# Crystals of space group Cmmm screened for a target formation energy

Calculations with PBEsol (GPAW 26.7.0) were run on one candidate after the other to find which of 16 crystals of space group Cmmm has a formation energy of −2.8595 eV/atom, with a tolerance of 0.1000 eV/atom. Already available for all candidates is the mean atomic mass, as listed here.

```
candidate,mean atomic mass (u)
NbVSe4,76.6
Mg4TeSeS2,46.0
Cs2SnPbBr3Cl3,93.8
NbVO4,34.6
FeCuCl4,43.5
NbVS4,45.3
Ti3VO8,26.9
TaCr,116.5
Co5Ir,81.1
NbAl,59.9
NbCrS4,45.5
TiAl6W,49.2
MnAl4Co2Ni,42.4
MnAl4NiRu2,53.0
TiMo,71.9
TaAl2,78.3
```

Earlier results for crystals of space group Cmmm show that those with a higher mean atomic mass mostly have a higher formation energy. This trend guided the choice of candidates.

To begin, TaCr is taken, giving a formation energy of 0.1499 eV/atom. Too high. A crystal with a lower mean atomic mass is chosen, NbVO4 (34.6 u), and gives −2.5377 eV/atom. The value lies above the target. The search therefore moves to Ti3VO8, whose mean atomic mass of 26.9 u is lower, and obtains −2.8843 eV/atom. The search thus ends with this crystal, which meets the target within the tolerance.